Among 9 crystals of three elements, one with a Debye temperature of 535.30 K, within 20.00 K, is sought. The Debye temperature is calculated for one candidate at a time at the PET-OMAD-S+D3(BJ) level with UPET 0.3.1. Values of the mean nearest-neighbour distance from earlier calculations are given below for all candidates.

| candidate | structure | mean nearest-neighbour distance (Å) |
|---|---|---|
| TiSi3C4 | P3m1 | 1.8881 |
| MgGeN2 | I-42d | 1.9135 |
| Sr4SeS3 | Pm-3m | 2.9760 |
| Ge5SnN8 | Pm | 1.8438 |
| Ga4InSb5 | I-4m2 | 2.6351 |
| Be2SeS | I-42d | 2.1109 |
| K2BaS2 | P-3m1 | 3.0365 |
| Zn3Te2Se | Imm2 | 2.4777 |
| Si3GeO8 | R-3 | 1.8037 |

The choice of candidates is guided by earlier results for crystals of three elements, in which those with a larger mean nearest-neighbour distance mostly show a lower Debye temperature.

Calculation of the first candidate, K2BaS2, gives 220.52 K. As the result is too low, Zn3Te2Se is calculated next, its mean nearest-neighbour distance of 2.4777 Å being smaller. It yields 232.70 K. Since this result is too low, a crystal with a smaller mean nearest-neighbour distance is selected next: TiSi3C4, with 1.8881 Å, which gives 845.21 K. Linear estimation based on the last two results indicates a mean nearest-neighbour distance of roughly 2.1864 Å. The candidate nearest to this, Be2SeS at 2.1109 Å, results in 543.24 K. The target of 535.30 K is thus met by this crystal, and no further candidates were examined.